The search covers 9 crystals that contain niobium for a maximum zone-centre phonon frequency without LO shift of 437 cm⁻¹ ± 10 cm⁻¹. Each candidate is calculated separately with PBE+D3(BJ) in the unnamed code.

Mean atomic mass is already known for each candidate:

```
candidate  structure  mean atomic mass (u)
NbO2       CdI2 type                    42
NbCl5         P2_1/c                    45
ZrNb2SnS8       P3m1                    54
Ba2NbAlO6      Fm-3m                    49
NbBiSe4        P-6m2                   103
Nb2Te3Se        P3m1                   108
YNbSe4         P-6m2                    83
Nb2WMoS8        Pmm2                    60
NbI2O             C2                    91
```

The choice is guided by earlier results for crystals that contain niobium: where the mean atomic mass is higher, the maximum zone-centre phonon frequency without LO shift is mostly lower.

Starting with NbBiSe4, the calculated maximum zone-centre phonon frequency without LO shift is 262 cm⁻¹. To raise the value, YNbSe4 (mean atomic mass 83 u, so lower) is tried: 256 cm⁻¹. The result for YNbSe4 moved away from the target, against the rule of thumb. Mean atomic mass is not the only factor. To raise the value, ZrNb2SnS8 (mean atomic mass 54 u, so lower) is tried: 380 cm⁻¹. The result is below target. Next is NbCl5, with a lower mean atomic mass of 45 u, giving 436 cm⁻¹. The result lies within the tolerance, so the search stops at this crystal.